### Finding the biaxial strain in the (10-10) plane that gives AlN (wurtzite) a chosen mean nearest-neighbour distance

For AlN (wurtzite), the task is to locate the biaxial strain in the (10-10) plane that gives a mean nearest-neighbour distance of 1.8967 Å, with a tolerance of 0.0004 Å. The runs are done with PBEsol in Quantum ESPRESSO 7.5. We cannot choose the setting freely, because runs are possible only at -0.5, 0, +0.5 and +1 %.

The first run, at 0 %, gives 1.8926 Å.

Our current result is too low. We know from physics that stretching a crystal usually moves its atoms apart. This points to +0.5 % as the next setting, and the calculation gives 1.8946 Å.

Drawing a straight line through the last two results, we expect the target near +1.02 %. We run the closest available setting, +1 %, and obtain 1.8966 Å.

The result therefore meets the target of 1.8967 Å within the tolerance, and we end the search.